For TaNbAsP (Imm2), the thickness of a film with (010) faces giving a mean nearest-neighbour distance of 2.5224 Å, with a tolerance of 0.0008 Å, was searched for. The calculations were carried out at the r2SCAN level using VASP 6.6.1. Calculations can be performed only at the following settings: 5.1, 6.8, 8.5 and 10.2 Å.

A first calculation was made at 6.8 Å, yielding 2.5096 Å.
With the value below the target and only one run available, a second point was required. At 8.5 Å, 2.5204 Å was obtained.
The previous change proved too small. Proceeding in the same direction, a run at 10.2 Å was carried out and yielded 2.5227 Å.
This lies within the tolerance, and the search is ended.